### Which of the crystals of two elements has the minimum direct gap we are after?

We have 13 crystals of two elements and want the one with a minimum direct gap of 3.52 eV, allowing 0.10 eV. The minimum direct gap is calculated with HSE06 in VASP 6.6.1 for one candidate at a time. For the geometry, we used structures that had already been relaxed with LDA.

Each candidate comes with a known mean atomic mass, shown in this table.

```
candidate,structure,mean atomic mass (u)
Cu2O,Pn-3m,47.7
Ag2Se,Pn-3m,98.2
CdTe,zinc blende,120.0
FeAs2,Pnnm,68.6
Nb2O5,Pmmn,38.0
CeO2,I4_1/amd,57.4
GeO2,Fd-3m,34.9
ZnSe,zinc blende,72.2
SnO2,P4_2/mnm,50.2
GeSe,rock salt,75.8
V2O5,Pmmn,26.0
Li2Se,antifluorite,31.0
TiO2,P4_2/nmc,26.6
```

Earlier results for crystals of two elements show that those with a higher mean atomic mass mostly have a smaller minimum direct gap. We use this to guide the choice.

First we calculate Ag2Se and obtain 2.67 eV.

The value is too low, so we choose GeSe, which has a lower mean atomic mass of 75.8 u. The calculation gives 0.23 eV.

This goes against the rule of thumb: GeSe takes us further from the target. Clearly the mean atomic mass is not the only factor, and the search goes on. We need a higher result, which points to a lower mean atomic mass. V2O5, with 26.0 u, gives 3.43 eV.

We are within the tolerance now, so the search stops here with this crystal after three runs.